At what biaxial strain in the (001) plane does SrSnO3 (Imma) have a minimum direct gap of 2.150 eV, within 0.010 eV? WC runs in FLEUR are used to find out. These calculations used structures already relaxed with PBEsol. Runs are possible only at -4.5, -3, -1.5 and 0 %.

At −1.5 %, the first result is 2.021 eV. The value falls short of the target. To find the direction, a second run is made at −4.5 %. Result: 2.145 eV. Close enough to 2.150 eV. The search stops after two runs.